This section identifies which of 14 films that contain zinc reaches an electron affinity of 3.956 eV to within 0.100 eV. Each candidate is calculated in turn with r2SCAN+rVV10 in the unnamed plane-wave code. Values of band gap for all candidates, known from earlier calculations, are collected in the table below.

```
candidate        crystal structure    film  band gap (eV)
InGaZnO4(11-20)                R3m   8.4 Å            1.9
ZnTe(11-20)                 P6_422  11.4 Å            0.7
Y2ZnNiO6(11-20)                R-3   5.4 Å            0.7
ZnGeO3(001)                   Pnma  10.0 Å            2.0
Mg2ZnO3(010)                  Immm   8.6 Å            3.1
MgZnTe2(110)                 I-42d   6.7 Å            2.3
ZrZnN2(11-20)                 P3m1   6.5 Å            2.5
HgZnTe2(110)                 I-42d  13.4 Å            1.2
MgZn3O4(11-20)                P3m1   8.2 Å            2.1
Zn2AsBr(11-20)                 R3m   6.1 Å            1.9
MgZn2Te3(11-20)               P3m1   6.7 Å            2.1
ZnMoO4(001)                   P2/c   4.9 Å            3.7
ZnSnAsP(010)                    Cc   4.1 Å            1.2
Mg2ZnHgO4(010)                Amm2  12.0 Å            0.8
```

The choice of candidates follows a trend from earlier results for films that contain zinc: a larger band gap mostly comes with a smaller electron affinity.

We start with Mg2ZnHgO4(010), which gives 4.827 eV. To lower the result, we select HgZnTe2(110), with a larger band gap of 1.2 eV. Its value is 4.005 eV. This crystal is therefore the one sought, found after two runs.